Using PBEsol in GPAW 26.7.0, candidates from 14 crystals that contain tungsten are calculated in turn to find a formation energy of -2.068 eV/atom, within 0.090 eV/atom. Each candidate and its mean nearest-neighbour distance, computed earlier:

```
candidate    structure  mean nearest-neighbour distance (Å)
Mn3W3B4           Amm2                               2.0904
Hf5W3Si6Ge2       Pmm2                               2.6379
AlCu2W         Heusler                               2.5839
WMo2             P-3m1                               2.6872
Nb3Al2W3C4        P3m1                               2.2550
Na4WMoO8         F-43m                               1.9489
W3MoO12           P4mm                               1.8132
ZrWN2             R-3m                               2.1900
WMoN2            P-6m2                               2.1624
Sr3WO6           Fm-3m                               2.1722
WMo               Cmme                               2.7153
W3Si4Ge2          Fmm2                               2.6067
Cs2WI3Br3          R3m                               2.8892
BaCaW2S6        P4/mmm                               2.5256
```

Guide for the choice: in earlier results for crystals that contain tungsten, mean nearest-neighbour distance and formation energy mostly rise together, a larger mean nearest-neighbour distance with a higher formation energy.

1. WMoN2 is calculated first and gives -0.424 eV/atom.
2. Since the value is too high, W3MoO12 is tried next for its smaller mean nearest-neighbour distance of 1.8132 Å. It gives -2.130 eV/atom.

That matches the target of -2.068 eV/atom within the tolerance. Search done after two runs.